Using the unnamed code with PBE+D3(BJ), the maximum atomic spin moment was computed candidate by candidate to find which of 11 crystals that contain tin comes to 1.01 μB within 0.02 μB.

Listed below is the volume per atom for each candidate, as known from earlier calculations.

```
candidate  structure  volume per atom (Å³)
VSn3S8          Pmm2                 20.46
VSnTe4          P3m1                 27.66
VMo2SnS8       P-6m2                 18.19
VSnS4          P-3m1                 19.65
VSn2Se3S3       P3m1                 22.07
VSn2S6         P-3m1                 20.62
VSn4S10         C2/m                 21.54
VSnSe4         P-3m1                 22.38
VSnS4           P3m1                 19.89
VSnSeS3       P2_1/m                 20.39
VSnSe4          P3m1                 22.61
```

For crystals that contain tin, earlier results indicate that the maximum atomic spin moment is mostly larger where the volume per atom is larger. This relation was used to choose candidates.

First in line is VSn2S6, yielding 1.08 μB.

The value lies above the target. The search therefore moves to VSnS4 (P-3m1), whose volume per atom of 19.65 Å³ is smaller, and obtains 1.02 μB.

This matches 1.01 μB within the tolerance, and the search ends with this crystal.